### Candidate search by volume per atom across crystals that contain manganese

To find which of 12 crystals that contain manganese reaches a volume per atom of 13.84 Å³ (within 0.50 Å³), candidates were run one by one with PBE in VASP 6.6.1.

The mean atomic mass of every candidate is already known and is listed below.

```json
[
  {"candidate": "Mn3Ni5 (Im-3m)", "mean atomic mass (u)": 57.28},
  {"candidate": "MnFeNi3Pd3 (Amm2)", "mean atomic mass (u)": 75.77},
  {"candidate": "MnZn2Te3 (Imm2)", "mean atomic mass (u)": 94.75},
  {"candidate": "LuMn6Ge6 (P6/mmm)", "mean atomic mass (u)": 72.34},
  {"candidate": "Mn6Mo6P7 (P-6)", "mean atomic mass (u)": 59.06},
  {"candidate": "ScMn6GaSn5 (P-6m2)", "mean atomic mass (u)": 79.84},
  {"candidate": "EuMnO2 (R-3m)", "mean atomic mass (u)": 59.72},
  {"candidate": "SmMnInCu4 (Pnma)", "mean atomic mass (u)": 82.04},
  {"candidate": "Y2Mn2In (P4/mbm)", "mean atomic mass (u)": 80.50},
  {"candidate": "LaMnFeGe2 (I-4m2)", "mean atomic mass (u)": 78.99},
  {"candidate": "CsMn2B2 (I4/mmm)", "mean atomic mass (u)": 52.88},
  {"candidate": "GdMn2Sb2 (P-3m1)", "mean atomic mass (u)": 102.13}
]
```

Guided by earlier results for crystals that contain manganese, where a higher mean atomic mass mostly came with a larger volume per atom, the search picks candidates accordingly.

Run 1: ScMn6GaSn5, with 17.03 Å³.

Too high. Moving to a lower mean atomic mass, the next candidate is LuMn6Ge6 (72.34 u), which gives 14.40 Å³.

The value is above target. A lower mean atomic mass should help, so EuMnO2 (mean atomic mass 59.72 u) was run next and gives 13.57 Å³.

This is the crystal the search was looking for, so it ends here.